Search among crystals that contain vanadium for a target formation energy

Among 9 crystals that contain vanadium, a crystal with a formation energy of -0.69 eV/atom, to within 0.08 eV/atom, was sought. Candidates were calculated one after another with PBE, using VASP 6.6.1. The table below gives the known mean atomic mass of each candidate.

<table>
<tr><th>candidate</th><th>structure</th><th>mean atomic mass (u)</th></tr>
<tr><td>Zr3VB4</td><td>Pm</td><td>46</td></tr>
<tr><td>NbVCo</td><td>Amm2</td><td>68</td></tr>
<tr><td>V3Fe2Si</td><td>Fd-3m</td><td>49</td></tr>
<tr><td>V3IrO6</td><td>R3m</td><td>44</td></tr>
<tr><td>VCoO4</td><td>Cmmm</td><td>29</td></tr>
<tr><td>V2Co21C6</td><td>Fm-3m</td><td>49</td></tr>
<tr><td>VMn2BiO7</td><td>Cm</td><td>44</td></tr>
<tr><td>MgV4Mn3O12</td><td>Im-3</td><td>29</td></tr>
<tr><td>Y2VAlO7</td><td>Cm</td><td>33</td></tr>
</table>

Among crystals that contain vanadium, a higher mean atomic mass had been found mostly to go with a higher formation energy in earlier results. The search made use of this trend. V3IrO6 was calculated first, and its formation energy was found to be -1.56 eV/atom. To raise the result, a candidate with a higher mean atomic mass was selected, namely V2Co21C6 (49 u). It gave 0.01 eV/atom. A linear estimate based on the last two results gave a mean atomic mass of about 47 u. The candidate Zr3VB4, with 46 u, was closest and resulted in -0.66 eV/atom. The crystal was therefore the one sought, and the search concluded.